## Determining the share of Ta replaced by V needed for a given density of TaN (WC type)

In this example we ask at which share of Ta replaced by V the density of TaN (WC type) reaches 15.003 g/cm³, within 0.400 g/cm³. We answer the question with calculations using PBEsol in the unnamed plane-wave code. It should be kept in mind that runs are possible at 0, 33.3, 66.7 and 100 % and at no other settings.

The first run, at 33.3 %, gives 12.653 g/cm³. So far the result is too low. To find out which direction raises it, we try 100 % and obtain 6.467 g/cm³.

If we draw a straight line through the last two runs, it meets the target at roughly 8 %. We therefore take the nearest available setting, 0 %, and obtain 15.230 g/cm³. The value agrees with the target of 15.003 g/cm³ within the tolerance, which concludes the search after three runs.